The goal was to find, among 13 crystals that contain aluminium, a crystal with a maximum zone-centre phonon frequency without LO shift of 610.9 cm⁻¹, give or take 20.0 cm⁻¹. Candidates were calculated one by one with PBEsol in VASP 6.6.1.

Below are the candidates together with their mean nearest-neighbour distance, as found in earlier calculations.

```json
[
  {"candidate": "NbAlF8", "structure": "Amm2", "mean nearest-neighbour distance (Å)": 1.765},
  {"candidate": "AlSb2P2N", "structure": "P3m1", "mean nearest-neighbour distance (Å)": 2.340},
  {"candidate": "AlB3AsP3", "structure": "P3m1", "mean nearest-neighbour distance (Å)": 2.031},
  {"candidate": "Al2SbAs2P", "structure": "Cm", "mean nearest-neighbour distance (Å)": 2.435},
  {"candidate": "AlGaIn2O6", "structure": "R3", "mean nearest-neighbour distance (Å)": 1.977},
  {"candidate": "ZnAl2", "structure": "CdI2 type", "mean nearest-neighbour distance (Å)": 2.791},
  {"candidate": "TiAlCoIr", "structure": "P4mm", "mean nearest-neighbour distance (Å)": 2.537},
  {"candidate": "AlRu2W", "structure": "Heusler", "mean nearest-neighbour distance (Å)": 2.629},
  {"candidate": "Li2AlRu", "structure": "F-43m", "mean nearest-neighbour distance (Å)": 2.569},
  {"candidate": "Al2Se2S", "structure": "Cm", "mean nearest-neighbour distance (Å)": 2.332},
  {"candidate": "Al2Si2O7", "structure": "Fd-3m", "mean nearest-neighbour distance (Å)": 1.805},
  {"candidate": "Al2BAs3", "structure": "Imm2", "mean nearest-neighbour distance (Å)": 2.215},
  {"candidate": "Al3CuP2Te2", "structure": "P-4m2", "mean nearest-neighbour distance (Å)": 2.444}
]
```

Previous calculations on crystals that contain aluminium had shown a tendency for the maximum zone-centre phonon frequency without LO shift to be lower when the mean nearest-neighbour distance was larger. That tendency guided which candidate came next. The first candidate was Al2Si2O7, with a maximum zone-centre phonon frequency without LO shift of 966.9 cm⁻¹. That was too high, so the next candidate had a larger mean nearest-neighbour distance: AlSb2P2N, with 2.340 Å. It gave 485.7 cm⁻¹. Joining the last two results with a straight line suggested a mean nearest-neighbour distance near 2.201 Å. Al2BAs3, at 2.215 Å, was the nearest remaining choice and gave 598.2 cm⁻¹. This crystal met the target, and the search ended there.